Biaxial strain in the (001) plane as a means of fixing the in-plane stress of YSc2Al2N5 (C2/m)

The question is at which biaxial strain in the (001) plane the in-plane stress of YSc2Al2N5 (C2/m) comes to −5.269 GPa to within 0.500 GPa. It is answered by calculations with r2SCAN in VASP. No setting other than -1, -0.5, +0.5 and +1 % can be used in the runs.

An initial run at +1 % returns 4.714 GPa. At this stage the result is too high, and more stretching needs more tensile stress. Setting −0.5 % is therefore run next. It gives −2.493 GPa. A straight line through the last two runs reaches the target at about −1.08 %. The nearest available setting is −1 %, which gives −5.108 GPa. This meets the target of −5.269 GPa within the tolerance, and the search stops here.